Goal: find the biaxial strain in the (010) plane at which TaMo3S8 (Imm2) has a mean nearest-neighbour distance of 2.411 Å within 0.001 Å, using rev-vdW-DF2 calculations in VASP. At settings other than -2.25, -1.5, -0.75 and 0 %, no runs can be done.

The search begins at -2.25 %, with a result of 2.407 Å. So far the result is too low. Because stretching a crystal usually moves its atoms apart, the search turns to -0.75 %. The run there gives 2.416 Å. Drawing a straight line through the last two points puts the target near -1.58 %, so -1.5 % comes next and gives 2.411 Å. The target of 2.411 Å is met within the tolerance, and the search is complete after three runs.